Finding the biaxial strain in the (001) plane that gives MgSn3O4 (Amm2) the wanted minimum direct gap

The question for MgSn3O4 (Amm2) is at which biaxial strain in the (001) plane its minimum direct gap reaches 2.00 eV, within 0.01 eV. I am answering it with LDA calculations in GPAW. The crystal structures used here had already been relaxed with PBE+D3(BJ) before I ran these calculations. I can only run calculations at the following settings: -0.8, 0, +0.8 and +1.6 %.

At 0 % I get 1.95 eV. That is too low, but from one run I cannot yet say which way the setting should change. A second run at +0.8 % gives 1.91 eV. A straight line through the last two runs reaches the target at about -1.00 %. The nearest available setting is -0.8 %, which gives 2.00 eV. That is close enough to the target of 2.00 eV, and the search ends here.

The table below lists all the runs I have described so far, in the order I made them.

\begin{tabular}{lr}
\hline
strain (\%) & minimum direct gap (eV) \\
\hline
0 & 1.95 \\
0.8 & 1.91 \\
-0.8 & 2.00 \\
\hline
\end{tabular}